## The band gap of Ta2O5 (C2/c) as a function of pressure: work so far

We want to find the pressure at which the band gap of Ta2O5 (C2/c) comes to 3.12 eV, to within 0.01 eV, using PBEsol calculations in VASP. Only the settings 0, 2, 4 and 6 GPa are available for runs.

A first run at 0 GPa yields 3.09 eV. The first run already used the setting at the end of the range, and its value came out too low. Only settings on one side remain, so the next run used 4 GPa, which gave 3.18 eV. From a linear estimate through the last two points, the target lies near 1.3 GPa. We ran the closest available setting, 2 GPa, and obtained 3.14 eV. Settings 0 GPa and 2 GPa sit next to each other and their results enclose the target of 3.12 eV. Neither is close enough to count. The nearer one is 2 GPa, which gave 3.14 eV. Drawing a straight line between the two results, the target would be met at roughly 1.2 GPa.

The runs described so far are summarised below, in the order in which we made them.

```
pressure (GPa)  band gap (eV)
0                        3.09
4                        3.18
2                        3.14
```